I want to find the strain along [0001] under uniaxial stress at which AlCu (WC type) has a volume per atom of 13.111 Å³, to within 0.005 Å³. The runs use PET-OMAD-S in UPET 0.3.1. The calculations can be set up at -2.25, -1.5, -0.75 and 0 %, and at no other settings.

At 0 % the result is 13.216 Å³. The value so far is too high. Since stretching a crystal usually gives it more volume, the next run moves to -0.75 %, which gives 13.202 Å³.

Still short of the target in the same direction. The run at -1.5 % gives 13.124 Å³. The value changed the right way but not enough, so I go on to -2.25 %, which gives 13.108 Å³. That is close enough to the target of 13.111 Å³, and the search stops after four runs.